# Selecting from crystals of space group P6_3/mmc by mean nearest-neighbour distance

The aim is to find, among 12 crystals of space group P6_3/mmc, one with a mean nearest-neighbour distance of 2.135 Å (tolerance 0.030 Å). Candidates are calculated one by one using AM05 in SIESTA 5.4.2.

The table below gives the known mean atomic mass for every candidate.

\begin{tabular}{lr}
\hline
candidate & mean atomic mass (u) \\
\hline
ScRu2 & 82.4 \\
MoN2 & 41.3 \\
Ge & 72.6 \\
CaCuP & 44.9 \\
YN & 51.5 \\
VPbS2 & 80.6 \\
ScSb & 83.4 \\
TiMoN2 & 43.0 \\
AlMoN2 & 37.7 \\
Ba3LiN & 86.6 \\
Rh & 102.9 \\
NaBi3 & 162.5 \\
\hline
\end{tabular}

Earlier results for crystals of space group P6_3/mmc show that those with a higher mean atomic mass mostly have a larger mean nearest-neighbour distance, and this guided the choice of candidates.

First candidate: Rh, 2.674 Å. As the result exceeds the target, the next candidate has a lower mean atomic mass. Ge (72.6 u) yields 2.477 Å. Too high. Moving to a lower mean atomic mass, the search takes CaCuP, at 44.9 u, which returns 2.551 Å. Contrary to the rule of thumb, CaCuP ended up further from the target. Evidently mean atomic mass is not all that counts. The search goes on. With the result too high, the next choice is AlMoN2, which has a lower mean atomic mass (37.7 u). The calculation gives 2.094 Å. Too low. Moving to a higher mean atomic mass, the search takes MoN2, at 41.3 u, which returns 1.620 Å. The rule of thumb fails for MoN2: its result is further from the target than before. Mean atomic mass therefore cannot be the only factor, and the search continues. With the result too low, the next choice is TiMoN2, which has a higher mean atomic mass (43.0 u). The calculation gives 2.134 Å. The result lies within the tolerance, which makes this the crystal being looked for.